Finding the strain along [11-20] under uniaxial stress that gives NbN (WC type) a desired maximum zone-centre phonon frequency without LO shift

Here the question is at which strain along [11-20] under uniaxial stress the maximum zone-centre phonon frequency without LO shift of NbN (WC type) comes to 547 cm⁻¹ (within 1 cm⁻¹). Calculations with r2SCAN in VASP provide the answer. Runs are available at -3, -2, -1 and 0 % and at no other settings.

Our first calculation was done at −1 %. It yields 537 cm⁻¹. This is too low, and a single run does not tell us which way to go, so we made a second run at 0 %. It gives 534 cm⁻¹. This was a step in the wrong direction. Going to the other side instead, at −2 %, gives 541 cm⁻¹. From a straight line through the last pair of results, the target should be reached near −3.7 %. The nearest setting available to us is −3 %, and it yields 547 cm⁻¹. This meets the target of 547 cm⁻¹ within the tolerance, which concludes the search.